The question addressed here is what biaxial strain in the (001) plane gives InAgW2O8 (P2/c) a minimum direct gap of 4.685 eV, to within 0.010 eV. Each step is a calculation with PBE0@PBE, carried out in GPAW. The calculations use structures previously relaxed with a different method, r2SCAN. The available settings are limited to -2.4, -1.6, -0.8 and 0 %.

Starting at 0 %, the value obtained is 4.750 eV.

The first run used a setting at one end of the available range, and its value was too high. Only settings on one side therefore remain, and the next is −0.8 %, which gives 4.679 eV.

This meets the target within the tolerance, and the search finished after two runs.